Finding the share of Cd replaced by Hg that gives Cd3TeSeS (Imm2) the right lattice parameter b

The question is which share of Cd replaced by Hg gives Cd3TeSeS (Imm2) a lattice parameter b of 4.4161 Å, within a tolerance of 0.0010 Å. Each step is a calculation with r2SCAN, carried out in VASP. Runs are available at 0, 33.3, 66.7, 83.3 and 100 % and at no other settings.

The search begins at 100 %, where the result is 4.4256 Å. The search began at the edge of the range, where the result turned out too high. That narrowed the options to settings on one side only, and the following run, with 66.7 %, gives 4.4160 Å. With that, the target of 4.4161 Å is met within the tolerance, and two runs turned out to be enough.